The question is which of the 12 crystals that contain indium reaches a longitudinal speed of sound of 6.2 km/s within 0.1 km/s. Each candidate gets its own calculation with PBEsol in VASP.

The volume per atom of each candidate is known from earlier calculations. The table lists it.

| candidate | structure | volume per atom (Å³) |
|---|---|---|
| Al3InSb4 | P-43m | 30.5 |
| AlGaIn2Sb4 | R3m | 31.8 |
| Al2InAsP2 | P3m1 | 22.8 |
| In2CdSnAs4 | I-42m | 28.1 |
| Ga4InP5 | I-4 | 21.0 |
| In3SbAsP | Pm | 29.2 |
| Al2In2Sb3As | Cmm2 | 30.1 |
| GaInCdSe4 | I-4 | 26.4 |
| Al3In2As5 | Imm2 | 24.9 |
| Sc5InN6 | P-3m1 | 11.4 |
| AlInAs2 | R3m | 25.5 |
| AlGaInAs3 | Cm | 24.5 |

Earlier results for crystals that contain indium show that a larger volume per atom mostly goes with a lower longitudinal speed of sound. This guides the choice among the candidates.

The first calculation, for AlGaIn2Sb4, gives 3.8 km/s. The result lies below the target. Next is Ga4InP5, with a smaller volume per atom of 21.0 Å³. It gives 5.8 km/s. Since this falls short of the target, the search moves to a smaller volume per atom. Sc5InN6 has 11.4 Å³ and gives 8.8 km/s. After three runs, the search stops here. The wanted crystal should have a volume per atom from 11.4 Å³ to 21.0 Å³. This follows from the results so far and the search rule. No remaining candidate lies in that window. The closest result was for Ga4InP5, with 5.8 km/s.